The aim is to find, among 10 crystals of space group P4_2/mnm, one with a band gap of 4.41 eV, give or take 0.20 eV. Candidates are calculated one by one with r2SCAN in the unnamed code. For every candidate, earlier calculations provide the formation energy, listed below.

| candidate | formation energy (eV/atom) |
|---|---|
| ZrO2 | -3.69 |
| SnO2 | -1.87 |
| V2Al | -0.22 |
| AlSb | -0.19 |
| HfO2 | -3.76 |
| AlN | -1.60 |
| TiO2 | -3.32 |
| Ga2MoO6 | -2.01 |
| FeF2 | -2.37 |
| In3Ru | -0.24 |

Previous results for crystals of space group P4_2/mnm point to a simple pattern. Where the formation energy is higher, the band gap is mostly smaller, and the search follows that.

We start with In3Ru. Its band gap comes out at 0.39 eV. Since the value falls short, we turn to TiO2, with a lower formation energy of -3.32 eV/atom. The result is 2.22 eV. That is too low, so a crystal with a lower formation energy is next: HfO2, whose formation energy is -3.76 eV/atom. It gives 4.53 eV. That is a match, which ends the search after three runs.